### Locating the pressure at which LaH2 (fluorite) attains a given volume per atom

We seek the pressure at which the volume per atom of LaH2 (fluorite) equals 12.859 Å³ to within 0.090 Å³. The calculations use PBEsol as implemented in SIESTA. Runs are limited to 0, 2.5, 5 and 10 GPa, and no intermediate settings are available.

The first run, at 0 GPa, gives 14.627 Å³. So far the value is too high. It is known that pressure lowers the volume per atom. The search therefore moves to 5 GPa, which gives 13.652 Å³. Drawing a straight line through the two most recent points gives about 9.1 GPa for the target. The closest setting we can use is 10 GPa, and it yields 12.916 Å³. This meets the target: at 10 GPa the value is 12.916 Å³, after three runs in total.